Goal of this workflow: a volume per atom of 11.536 Å³ (within 0.020 Å³) for MgZn3O4 (Cc), reached by adjusting the biaxial strain in the (001) plane. Each run is a PBEsol calculation in VASP. You can choose from -3, -2, -1 and 0 %. Other settings cannot be run.

Our first setting is 0 %, which gives 11.856 Å³.

The result so far is too high. Since stretching a crystal usually gives it more volume, the next run moves to -1 %, which gives 11.751 Å³.

Drawing a straight line through the last two points puts the target near -3.0 %. We run at -3 %, the closest setting we can use, and get 11.536 Å³.

The result falls within the tolerance, which completes the search.

The table below lists every run described above, in the order they were carried out.

| strain (%) | volume per atom (Å³) |
|---|---|
| 0 | 11.856 |
| -1 | 11.751 |
| -3 | 11.536 |